## Search over strain along [0001] under uniaxial stress for a target volume per atom of Mg2ZnO3 (P-3m1)

For Mg2ZnO3 (P-3m1), the question is which strain along [0001] under uniaxial stress gives a volume per atom of 9.30 Å³ within 0.01 Å³. Each run is an r2SCAN calculation in the unnamed code. Calculations are available only at -3.6, -2.4, -1.2 and 0 %.

At 0 %, the starting point, the result is 9.44 Å³.
The current result is too high, and stretching a crystal usually gives it more volume. The search therefore moves to -1.2 %. This gives 9.37 Å³.
By linear estimate from the last two runs, the target lies near -2.4 %. The run at -2.4 %, the closest setting available, gives 9.30 Å³.
This is within the tolerance of the target, and the search ends after three runs.